### Worked example: the biaxial strain in the (0001) plane at which Ta3Nb3Pb2 (R32) reaches a given volume per atom

Here the biaxial strain in the (0001) plane is varied until the volume per atom of Ta3Nb3Pb2 (R32) lies within 0.02 Å³ of 18.58 Å³. Every run uses PET-OMAD-S and the program UPET. It should be borne in mind that the computations are limited to -1.2, 0, +1.2 and +2.4 %.

A first calculation at 0 % yields 18.69 Å³. Our value is too high at this stage. Since stretching a crystal usually gives it more volume, the next setting to try is −1.2 %, and it gives 18.57 Å³. The value is now close enough to 18.58 Å³, and no further runs are needed.